This section looks for the pressure that gives YAlIn2N4 (I4/mmm) a mean nearest-neighbour distance of 2.1422 Å, within 0.0009 Å. All runs use r2SCAN in the unnamed code. Calculations are available only at 0, 2, 4 and 8 GPa.

A first calculation at 0 GPa yields 2.1466 Å. A result that is too high calls for a change of setting. The change is chosen because pressure usually brings the atoms closer together. 4 GPa is taken next. It yields 2.1370 Å. The straight line through the last two points gives 1.8 GPa. The nearest possible setting is 2 GPa. There the value is 2.1418 Å. This value is close enough to the target. The search is complete.